The aim is the share of Se replaced by S at which GeSe2 (I-42d) has a band gap of 1.69 eV (tolerance 0.05 eV). Runs were done with PW91 in GPAW. The structures had been relaxed with PBEsol beforehand. There are no runs outside 0, 25, 50, 75 and 100 %, so intermediate settings cannot be checked.

A first run at 100 % yields 2.49 eV.
Result of the first run is too high, and it was taken at the outermost setting. The search therefore continues on the only side left, with 75 %, giving 2.04 eV.
The last two runs, joined by a straight line, reach the target at roughly 56 %. At 50 %, the nearest possible setting, the result is 1.66 eV.
That is within the tolerance of the target, so the search stops here after three runs.

All runs described above, in the order they were made:

```
share replaced (%)	band gap (eV)
100	2.49
75	2.04
50	1.66
```